Our goal here is a density of 8.35 g/cm³ for Ti2NiPd3Ge3 (Amm2), within 0.03 g/cm³. We vary the biaxial strain in the (001) plane and calculate each setting with r2SCAN in VASP. Here the calculations cover -1.5, 0, +1.5 and +3 % and no other settings.

At +1.5 %, our first calculation gives 8.30 g/cm³.

Right now we are too low. Here the physics helps: stretching a crystal usually lowers its density. That points us to 0 %, which gives 8.43 g/cm³. Between 0 % and +1.5 % there is no other setting, and the target of 8.35 g/cm³ lies between their results. Neither is within the tolerance, so we report the closer one, +1.5 %, with 8.30 g/cm³. Linear interpolation puts the target at about +0.9 %.